## Identification of a crystal with a given degree of spin polarisation near the Fermi level from among crystals of space group Fm-3m

From 9 crystals of space group Fm-3m, a crystal is to be identified whose degree of spin polarisation near the Fermi level is 51 %, within 3 %. The degree of spin polarisation near the Fermi level is obtained one candidate at a time from LDA calculations in SIESTA 5.4.2. Prior to the calculations, each crystal structure had been relaxed with r2SCAN. The mean atomic mass is known for every candidate and is given in the following table.

| candidate | mean atomic mass (u) |
|---|---|
| Sr2CrSnO6 | 44.2 |
| Sr2HfCrO6 | 50.2 |
| Sr2CrGeO6 | 39.6 |
| Sr2CrPbO6 | 53.0 |
| Sr2CrMoO6 | 41.9 |
| Sr2MnMoO6 | 42.2 |
| Mg2FeBr6 | 64.9 |
| Sr2TiCrO6 | 37.1 |
| ZrCoF6 | 33.0 |

Among crystals of space group Fm-3m, the degree of spin polarisation near the Fermi level has in earlier results mostly fallen as the mean atomic mass rises, and the search is guided accordingly.

The first candidate is ZrCoF6, whose degree of spin polarisation near the Fermi level comes out as 100 %.

The result lies above the target. The next choice is therefore Sr2HfCrO6, whose mean atomic mass of 50.2 u is higher. Its result is 100 %.

To lower the result, the search moves to a higher mean atomic mass: Mg2FeBr6, with 64.9 u, gives 25 %.

As the value falls short of the target, the next candidate should have a lower mean atomic mass. This is Sr2CrPbO6, at 53.0 u, which gives 99 %.

Since the required mean atomic mass should lie between 53.0 u and 64.9 u, as the results and the guiding rule indicate, and since no untried candidate has a mean atomic mass in that interval, the search closes without a result. The closest value found was Mg2FeBr6's, 25 %.